Search over share of Rh replaced by Au for a target Young's modulus of MgRh (CsCl type)

At which share of Rh replaced by Au does MgRh (CsCl type) reach a Young's modulus of 83 GPa, within 4 GPa? This is determined by calculations with PET-OMAD-S in UPET. The permitted settings are 0, 25, 50 and 100 %. No other values can be requested.

A first calculation at 0 % gives 160 GPa. After the first run, at a boundary setting, the value exceeded the target. The search continues on the one remaining side with 25 %, which yields 138 GPa. A straight line through the last two runs reaches the target at about 88 %. The nearest available setting is 100 %, which gives 85 GPa. The result matches 83 GPa within the tolerance. The search ends after three runs.